Finding the strain along [0001] under uniaxial stress that gives CdS (wurtzite) a chosen volume per atom

Which strain along [0001] under uniaxial stress gives CdS (wurtzite) a volume per atom of 24.53 Å³, within 0.02 Å³? Runs with PBEsol in the unnamed plane-wave code settle it. Calculations can be done at -2, -1, 0, +1 and +2 % and at no other setting.

At 0 % the result is 24.71 Å³. -2 % comes next, because stretching a crystal usually gives it more volume and the value so far is too high. It gives 24.53 Å³. This meets the target of 24.53 Å³ within the tolerance, and the search ends after two runs.